The aim is to find the biaxial strain in the (001) plane that brings the volume per atom of WO3 (P4/nmm) to 14.17 Å³ with a tolerance of 0.02 Å³. Calculations are carried out at the SevenNet-0 level in SevenNet. The settings considered here are limited to -3, -2, -1 and 0 %.

An initial run at -1 % yields 14.29 Å³. The present value is too high. Because stretching a crystal usually gives it more volume, the appropriate next setting is -3 %, and this yields 14.06 Å³. From a linear estimate through the last two points, the target should lie at roughly -2.0 %. At -2 %, the closest available setting, we obtain 14.16 Å³. Agreement with 14.17 Å³ is thus achieved within the tolerance, concluding the search after three runs.